## Search over biaxial strain in the (10-10) plane for a target mean nearest-neighbour distance in CuPtSeO (R3m)

We looked for the biaxial strain in the (10-10) plane at which CuPtSeO (R3m) has a mean nearest-neighbour distance of 2.066 Å, to within 0.001 Å, using PET-OMAD-S in UPET 0.3.1. Runs were only possible at -1.5, -1, -0.5 and 0 %.

Starting at 0 %, we obtained 2.069 Å.

Because stretching a crystal usually moves its atoms apart and the last result was too high, the next setting followed directly: -0.5 %. Its run gave 2.066 Å.

That result met the target of 2.066 Å, and no further runs were made.